At what pressure does the basal-plane lattice thermal conductivity at 300 K of AlBSbP (P3m1) reach 83.37 W/(m K), to within 1.00 W/(m K)? We answer this with calculations using PBEsol in VASP. We are restricted to the settings 3, 6, 9 and 12 GPa, since runs are possible at these and at no others.

We begin at 12 GPa and obtain 69.37 W/(m K). With the first run made at a limit of the range and its value too low, settings on only one side are left for consideration. 9 GPa is selected next. The result is 82.87 W/(m K). We are within the tolerance, so the search is complete.